## A target ionisation energy among films that contain aluminium

Among 12 films that contain aluminium, I looked for one with an ionisation energy of 6.094 eV, within 0.030 eV. I calculated the ionisation energy with optB86b-vdW in VASP 6.6.1, one candidate at a time. The geometries were relaxed with PBEsol in a separate step before I ran these calculations. Earlier calculations give the band gap for all candidates. I list them below.

```
candidate	crystal structure	film	band gap (eV)
ZnAlPS(11-20)	–	13 Å, P at the surface	1.8
NaAlO2(11-20)	R-3m	5.7 Å	3.5
Al2S3(0001)	R-3c	5.4 Å	2.0
AlP(11-20)	wurtzite	9.7 Å	1.9
AlIn2Cu3O6(100)	–	14 Å, O at the surface	0.2
Al3AsP2(100)	–	8 Å, As at the surface	1.3
Zn7Al7P5S7N2(11-20)	–	13 Å, N at the surface	1.7
AlSb(110)	zinc blende	8.7 Å	0.7
AlTlAsP(11-20)	P3m1	6.2 Å	0.5
Al6AsP4N(100)	–	8 Å, N at the surface	1.3
Al6SbAsP4(100)	–	8 Å, Sb at the surface	1.2
Zn7Al7Sb2P5S7(11-20)	–	13 Å, Sb at the surface	1.5
```

For films that contain aluminium, the earlier data suggest a pattern: the band gap and the ionisation energy mostly rise together. So when I needed a higher ionisation energy, I looked at candidates with a larger band gap.

The search began with Al3AsP2(100), which gave an ionisation energy of 5.783 eV. To bring the value up, I turned to a crystal with a larger band gap. That was AlP(11-20), at 1.9 eV, which gave 5.934 eV. Since the result was too low, the next candidate needed a larger band gap. I chose Al2S3(0001), with 2.0 eV, and got 6.073 eV. That matches the target of 6.094 eV within the tolerance, which makes this crystal the one sought. The search took three runs.